# Searching crystals that contain gallium for a target density

This search goes through 10 crystals that contain gallium looking for a density of 5.67 g/cm³, within 0.10 g/cm³. We run revPBE+D3(BJ) in Quantum ESPRESSO on one candidate at a time. The table gives the known mean atomic mass of each candidate.

```json
[
  {"candidate": "GaB3P4", "structure": "P-43m", "mean atomic mass (u)": 28.26},
  {"candidate": "Ga2Au", "structure": "antifluorite", "mean atomic mass (u)": 112.14},
  {"candidate": "GaInSb2", "structure": "P3m1", "mean atomic mass (u)": 107.02},
  {"candidate": "Al2GaP2N", "structure": "P3m1", "mean atomic mass (u)": 33.27},
  {"candidate": "Ga3AsN4", "structure": "P3m1", "mean atomic mass (u)": 42.51},
  {"candidate": "GaInP2", "structure": "P3m1", "mean atomic mass (u)": 61.62},
  {"candidate": "GaInN2", "structure": "P3m1", "mean atomic mass (u)": 53.14},
  {"candidate": "GaInAs2", "structure": "P3m1", "mean atomic mass (u)": 83.60},
  {"candidate": "Al3GaP4", "structure": "P-43m", "mean atomic mass (u)": 34.32},
  {"candidate": "Ga3InN4", "structure": "P3m1", "mean atomic mass (u)": 47.50}
]
```

We lean on earlier results for crystals that contain gallium, in which a higher mean atomic mass mostly goes together with a higher density.

First up is Al3GaP4, with a density of 2.88 g/cm³. Too low. Going to a higher mean atomic mass, we tried GaInAs2 (83.60 u) and got 5.47 g/cm³. The result is below the target, so the next pick has a higher mean atomic mass. That is GaInSb2, with 107.02 u, and it gives 5.67 g/cm³. This is the one we were looking for, found after three runs.